We look for a crystal among 11 films with (010) faces that contain boron whose surface energy is 2.95 J/m², to within 0.04 J/m². Candidates are calculated one by one with MACE-MPA-0 in MACE. Earlier calculations provide the mean nearest-neighbour distance for all candidates. They are collected here.

```
candidate      crystal structure    film  mean nearest-neighbour distance (Å)
CoNiB(010)                  Ima2   9.8 Å                                2.053
VMnB2(010)                  Amm2   6.0 Å                                1.950
CuRuBC(010)                 Amm2   7.0 Å                                1.880
ScNb2VB4(010)               Amm2   6.6 Å                                2.047
AlBN2(010)                Pmc2_1  20.1 Å                                1.656
FeNiB2(010)               Pmn2_1  10.2 Å                                1.928
FeCoB2(010)               Pmc2_1  11.7 Å                                1.936
FeB4(010)                   Pnnm  10.5 Å                                1.735
LuRuB4(010)                 Pbam  11.4 Å                                1.946
FeCoB(010)                  Pbcm   5.0 Å                                1.999
FeNiB(010)                  Ima2   5.0 Å                                2.038
```

Among films with (010) faces that contain boron, a larger mean nearest-neighbour distance has mostly gone with a higher surface energy in earlier results. We use this to pick the next candidate.

1. For the first candidate, FeNiB2(010), the surface energy comes out as 2.28 J/m².
2. Since the value falls short of the target, CoNiB(010) was taken next because of its larger mean nearest-neighbour distance of 2.053 Å. The result is 3.11 J/m².
3. The last two results, joined by a straight line, suggest a mean nearest-neighbour distance of about 2.029 Å. Among those left, FeNiB(010) (2.038 Å) is closest. The result is 2.93 J/m².

The search therefore ends with this crystal.